For YScGaAu (P-43m), the biaxial strain in the (001) plane giving a mean nearest-neighbour distance of 2.958 Å within 0.001 Å is located with PET-OMAD-S calculations in UPET. Results can be obtained at -1.6, -0.8, 0, +0.8 and +1.6 % and at no intermediate or additional settings.

The first run, at -0.8 %, gives 2.943 Å. It is known that stretching a crystal usually moves its atoms apart. With the current value too low, 0 % was therefore chosen next, and 2.947 Å was obtained. Linear estimation from the last two runs gives about +2.20 %. The run is made at +1.6 %, the closest available, with the result 2.958 Å. The target of 2.958 Å is thus met within the tolerance, and the search is concluded after three runs.